Using LDA in CP2K, we looked for the pressure at which the lattice parameter c of AlGaIn2P4 (R3m) comes to 38.63 Å, allowing a deviation of 0.02 Å. Calculations are available only at 0, 1, 2 and 3 GPa, so the answer is limited to these settings.

A first calculation at 0 GPa yields 39.08 Å. So far the result is too high. Because pressure usually shortens the lattice parameters, the search continued with 2 GPa and obtained 38.78 Å. The last two runs, joined by a straight line, suggest roughly 3.0 GPa, and the nearest setting we could use, 3 GPa, yields 38.64 Å. That is close enough to the target, 38.63 Å, and the search stops here after three runs.